The aim is to find, among 11 crystals of space group I4mm, a crystal whose density comes to 3.28 g/cm³ within 0.20 g/cm³. The density of one candidate at a time is calculated with PBE in CP2K 2026.2.

The following table lists the candidates together with their mean atomic masses, which were available beforehand.

| candidate | mean atomic mass (u) |
|---|---|
| NiPdRuSi6 | 48.3 |
| YScInN3 | 48.5 |
| LaMgScO4 | 38.9 |
| ZrTiCu | 67.5 |
| LaIrSi3 | 83.1 |
| ZrHfCu | 111.1 |
| LaInRh2Sn | 115.7 |
| ZrMoO5 | 38.2 |
| Ta2WMo2 | 147.5 |
| VWO5 | 45.0 |
| SrTi2PbO6 | 48.7 |

Among crystals of space group I4mm, earlier results indicate that a higher mean atomic mass mostly goes with a higher density, so the search was steered by the mean atomic mass of each candidate.

The first candidate is NiPdRuSi6, which gives 5.36 g/cm³.

Since the value lies above the target, the search moves to a lower mean atomic mass and takes LaMgScO4 (38.9 u), which yields 5.07 g/cm³.

To bring the value down, the search turns to ZrMoO5, which has a lower mean atomic mass of 38.2 u. Its result is 3.19 g/cm³.

This crystal is the one that was looked for, and the search stopped here.